Aim: among 12 crystals of space group R3m that contain sulfur, find one with a Debye temperature of 270 K (tolerance 6 K). Each candidate is calculated in turn with PET-OMAD-S, using UPET. Earlier calculations already give the mean nearest-neighbour distance of every candidate. Listed below.

| candidate | mean nearest-neighbour distance (Å) |
|---|---|
| Zn3Cd2SeS4 | 2.367 |
| InCdAsS | 2.559 |
| GeS | 2.540 |
| MgZn2CdS4 | 2.363 |
| Cd2SeS | 2.550 |
| Zn2SeS | 2.349 |
| GeSnSeS | 2.717 |
| Cd2Hg3Se2S3 | 2.558 |
| CdZnS2 | 2.371 |
| Hg2SeS | 2.568 |
| ZnHgS2 | 2.373 |
| Hg5Se4S | 2.620 |

Guide for the search: among crystals of space group R3m that contain sulfur, the mean nearest-neighbour distance and the Debye temperature have mostly moved in opposite directions in earlier results, a larger mean nearest-neighbour distance going with a lower Debye temperature.

The first crystal calculated is Hg2SeS, giving 149 K. Too low, so next a crystal with a smaller mean nearest-neighbour distance: MgZn2CdS4 (mean nearest-neighbour distance 2.363 Å), which gives 296 K. A straight line through the last two results puts the target at a mean nearest-neighbour distance of about 2.399 Å. Nearest of those left is ZnHgS2, at 2.373 Å, and it gives 228 K. That is below the target. Moved to a smaller mean nearest-neighbour distance with Zn3Cd2SeS4, at 2.367 Å. Result: 270 K. This is the crystal sought (target 270 K). Search stopped after four runs.